# Setting the uniaxial stress of Li3VO4 (Pnma): a search over strain along [001] under uniaxial stress

Calculations with r2SCAN in VASP determine the strain along [001] under uniaxial stress at which Li3VO4 (Pnma) has a uniaxial stress of 2.1 GPa, to within 0.2 GPa. Runs are available only at -3, -1.5, +1.5 and +3 %.

At -1.5 % the result is -1.0 GPa. Current result: too low. Because more stretching needs more tensile stress, the search moves to +1.5 %. Result: 1.1 GPa.

By a linear estimate the target lies at about +2.9 %. The next run is at the nearest available setting, +3 %: 2.1 GPa. This is within tolerance. The search ends.

Complete run log, in sequence:

```
strain (%)	uniaxial stress (GPa)
-1.5	-1.0
1.5	1.1
3	2.1
```